Finding a match for a given minimum direct gap in films with (010) faces

Task: find which of 9 films with (010) faces has a minimum direct gap of 1.355 eV, within 0.090 eV. The minimum direct gap is calculated for one candidate at a time, with r2SCAN in the unnamed code. Earlier calculations give the mean nearest-neighbour distance of each candidate:

| candidate | crystal structure | film | mean nearest-neighbour distance (Å) |
|---|---|---|---|
| Si2N2O(010) | Cmc2_1 | 5.5 Å | 1.6261 |
| Zn4CdTeSe4(010) | Imm2 | 4.1 Å | 2.4186 |
| TaVO5(010) | P2_1/m | 5.6 Å | 1.7598 |
| GaIn2AsP2(010) | Cc | 12.3 Å | 2.4340 |
| NiAsP(010) | Pca2_1 | 5.6 Å | 2.2159 |
| SrCa4O5(010) | C2/m | 3.4 Å | 2.1621 |
| ZnHg2Te3(010) | Imm2 | 20.0 Å | 2.7052 |
| Sn2Te5(010) | C2/m | 10.7 Å | 2.8599 |
| Sc2InN3(010) | Immm | 4.6 Å | 2.1921 |

The choice follows a trend seen in earlier results. For films with (010) faces, those with a larger mean nearest-neighbour distance mostly have a smaller minimum direct gap. We start with Si2N2O(010). Result: 3.324 eV. Too high, so we look for a larger mean nearest-neighbour distance. Zn4CdTeSe4(010) has 2.4186 Å. It gives 1.943 eV. A linear estimate puts the target at about 2.7560 Å in mean nearest-neighbour distance. The nearest candidate left is ZnHg2Te3(010), with 2.7052 Å. Result: 0.672 eV. Linear estimate from the last two results: mean nearest-neighbour distance near 2.5512 Å. Closest remaining candidate: GaIn2AsP2(010), at 2.4340 Å. Result: 1.457 eV. Summary after four runs: the wanted crystal should have a mean nearest-neighbour distance from 2.4340 Å to 2.7052 Å. This estimate comes from the results and the search rule. No remaining candidate fits the interval. The best result was 1.457 eV, for GaIn2AsP2(010).